Mean nearest-neighbour distance among crystals that contain cobalt

This section looks for a mean nearest-neighbour distance of 2.74 Å, to within 0.02 Å, among 11 crystals that contain cobalt. The mean nearest-neighbour distance of each candidate is computed separately with PET-OMat-S in UPET. The table below gives the known mean atomic mass of every candidate.

| candidate | structure | mean atomic mass (u) |
|---|---|---|
| Fe2CoNi2 | R3m | 57.6 |
| Co2RhRu2 | R3m | 84.6 |
| Co2Pt2SnSb | R3m | 124.7 |
| Mn4Co3Ni | P4/mmm | 56.9 |
| Co6Cu5Ru3 | P3m1 | 69.6 |
| Li2MnCoAs2 | P-4m2 | 46.3 |
| CoRu3 | Cu3Au type | 90.5 |
| HfCoPdSi2 | Cmme | 80.0 |
| La2MnCoO6 | Fm-3m | 48.8 |
| Ba2CoSi2O7 | P-42_1m | 41.8 |
| HfCo | CsCl type | 118.7 |

Among crystals that contain cobalt, a higher mean atomic mass has mostly gone with a larger mean nearest-neighbour distance in earlier results, and the search uses this as a guide.

1. The search begins with CoRu3. Its mean nearest-neighbour distance is 2.64 Å.
2. The value is too low, so we turn to HfCo, whose mean atomic mass is higher at 118.7 u. Its result is 2.73 Å.

This result lies within the tolerance, so this crystal is the one looked for.